Target volume per atom for W3Mo2Si10 (Fmmm): search over strain along [100] under uniaxial stress

Calculations with PET-MAD-S 1.6 in UPET 0.3.1 are used to determine the strain along [100] under uniaxial stress at which the volume per atom of W3Mo2Si10 (Fmmm) equals 13.8 Å³, within 0.1 Å³. Runs can be performed at 0, +1.5, +3 and +4.5 %, and at no other setting.

The first run, at 0 %, gives 13.3 Å³.
It is known that stretching a crystal usually gives it more volume. As the value was too low, the search moved to +3 %, and the result was 13.6 Å³.
The linear estimate from the last two runs is about +5.0 %. The run is made at +4.5 %, the nearest available setting, and gives 13.8 Å³.
This meets the target within the tolerance. In total, three runs were needed.